This memo tracks a search: for Zr2HfSiC4 (P3m1), what pressure brings the mean nearest-neighbour distance to 2.065 Å within 0.002 Å? Each run uses SevenNet-l3i5 in SevenNet. We can run the calculations at 0, 2.5, 5 and 10 GPa and at no other settings.

The first run, at 0 GPa, gives 2.085 Å. So far the result is too high. We know that pressure usually brings the atoms closer together, so that points to 2.5 GPa as the next setting. It gives 2.076 Å. A straight line through the last two runs reaches the target at about 5.6 GPa. The nearest available setting is 5 GPa, which gives 2.066 Å. Close enough to the target of 2.065 Å, so we are done after three runs.